Our question concerns ScGe2SbTe5 (P3m1): which pressure yields a minimum direct gap of 0.39 eV within 0.01 eV? We proceed by running LDA calculations in GPAW 26.7.0. We take the structures as relaxed with rev-vdW-DF2, a separate method from the one behind the tabulated values. Since calculations could be done at 0, 0.5, 1 and 2 GPa only, the question must be answered among these values.

Starting at 0 GPa, we find 0.42 eV. Too high at the outermost setting: the remaining candidates all lie on one side. Moving to 1 GPa, we obtain 0.36 eV. The linear estimate from the last two runs is about 0.50 GPa. The nearest setting we can use is 0.5 GPa, giving 0.39 eV. Since this is within the tolerance of the target value, the search is complete after three runs.

All of the calculations mentioned so far appear below, listed in the order in which they were run.

| pressure (GPa) | minimum direct gap (eV) |
|---|---|
| 0 | 0.42 |
| 1 | 0.36 |
| 0.5 | 0.39 |